**The share of Si replaced by Ge at which Si5SnN8 (Pm) reaches a given transverse speed of sound**

For Si5SnN8 (Pm), the transverse speed of sound should be 4.098 km/s, within 0.030 km/s. Which share of Si replaced by Ge gives this? HSE06 calculations in the unnamed code are used to find out. Runs are possible only at 40, 60, 80 and 100 %.

We begin at 100 % and get 3.709 km/s. The first value was too low, and it came from an end setting. Only one direction is open. The next run uses 60 % and gives 4.115 km/s. The run at 60 % gives 4.115 km/s, which meets the target of 4.098 km/s. To hit 4.098 km/s exactly, interpolation suggests a setting of about 61.7 %.